**Screening crystals of space group Imm2 that contain nitrogen for a desired density of states near the Fermi level**

The aim is to identify which of 12 crystals of space group Imm2 that contain nitrogen has a density of states near the Fermi level of 0.08 states/eV per atom, to within 0.02 states/eV per atom. The density of states near the Fermi level is calculated with LDA in Quantum ESPRESSO, one candidate at a time. Prior to these calculations, the crystal structures were relaxed with PBEsol. The mean atomic mass of each candidate is already known and is listed in the following table.

```json
[
  {"candidate": "ZrTiNbN3", "mean atomic mass (u)": 46},
  {"candidate": "TaNbN2", "mean atomic mass (u)": 75},
  {"candidate": "TaNb2CN2", "mean atomic mass (u)": 68},
  {"candidate": "Hf2Ti3SiCN3", "mean atomic mass (u)": 58},
  {"candidate": "HfTi4CN4", "mean atomic mass (u)": 44},
  {"candidate": "GaIn2As2N", "mean atomic mass (u)": 77},
  {"candidate": "HfTiWN3", "mean atomic mass (u)": 75},
  {"candidate": "Zr4HfCN4", "mean atomic mass (u)": 61},
  {"candidate": "ZrTiMoN3", "mean atomic mass (u)": 46},
  {"candidate": "HfMo4CN4", "mean atomic mass (u)": 63},
  {"candidate": "ZrTiVN3", "mean atomic mass (u)": 39},
  {"candidate": "ZrHfTiN3", "mean atomic mass (u)": 60}
]
```

The choice of candidates draws on earlier results for crystals of space group Imm2 that contain nitrogen, which indicate that a higher mean atomic mass mostly goes together with a lower density of states near the Fermi level.

The search begins with ZrTiNbN3, for which the calculation gives 0.39 states/eV per atom.

This value is too high, so a crystal with a higher mean atomic mass is considered next: TaNbN2, whose mean atomic mass is 75 u. It gives 0.08 states/eV per atom.

The result matches the target of 0.08 states/eV per atom within the tolerance, so this crystal is identified as the one sought.